# A worked search: shear modulus across crystals that contain lead

We have 8 crystals that contain lead. We want one with a shear modulus of 7.08 GPa, give or take 1.00 GPa. Each candidate is calculated in turn, using PET-MAD-S 1.6 in UPET.

Before we start, here is the volume per atom of each candidate, taken from earlier calculations.

```
candidate                  volume per atom (Å³)
GePb5C2 (R3m)                              25.9
Si2Ge3Pb5 (Cm)                             31.3
GePb6C5 (R3)                               20.9
Ge7Pb (Amm2)                               25.3
Zn3Sn2PbAs5P (I2_12_12_1)                  25.3
Cd3Sn2PbS6 (Pm)                            22.9
Cs2CdPbI6 (Fm-3m)                          46.4
YPb2 (P6/mmm)                              29.1
```

For crystals that contain lead, past results show a trend. When the volume per atom is larger, the shear modulus is mostly lower. We let this guide the search.

We start with Zn3Sn2PbAs5P. The result is 31.89 GPa. Too high, so the next pick has a larger volume per atom. That is Cs2CdPbI6, at 46.4 Å³, and it comes out at 7.59 GPa. This crystal is the one we were looking for.